To find a crystal with a bulk modulus of 152.4 GPa, within 7.0 GPa, among 11 crystals that contain titanium, we calculate the bulk modulus of the candidates one by one, with PET-OMat-S in UPET. The following table lists the formation energy for each candidate, taken from earlier calculations.

```
candidate    structure  formation energy (eV/atom)
TiWN            Pmn2_1                     -0.8599
HfTiNbN3          P3m1                     -1.5119
Ti3Ta3SiGe2      P-62m                     -0.5454
Ti2RuMo        Heusler                     -0.3822
HfTiTe2          P-62m                     -0.6375
Ti2Al3AgRu4       P4mm                     -0.6002
TiCrCN             R3m                     -0.7471
TiTaCoRu          P4mm                     -0.4003
ZrTiW2Si4         Pmm2                     -0.2468
ZrTi2V2N5           Cm                     -1.4413
TiAl2GaSb4       P-4m2                     -0.0250
```

For crystals that contain titanium, earlier results suggest that where the formation energy is higher, the bulk modulus is mostly lower. That points us toward the next candidate.

1. For Ti3Ta3SiGe2, the first candidate, the bulk modulus is 168.3 GPa.
2. We are above the target, so we move to a higher formation energy and take TiTaCoRu (-0.4003 eV/atom). The result is 201.0 GPa.
3. The result for TiTaCoRu went against the rule of thumb, away from the target. This shows the formation energy is not the whole story, and the search continues. Since the value is too high, we pick a candidate with a higher formation energy. That is TiAl2GaSb4, at -0.0250 eV/atom, which yields 47.4 GPa.
4. The straight line through the two most recent results meets the target at a formation energy near -0.2816 eV/atom. So ZrTiW2Si4 is next, at -0.2468 eV/atom, and it gives 156.4 GPa.

That matches the target of 152.4 GPa, so this crystal is the one sought.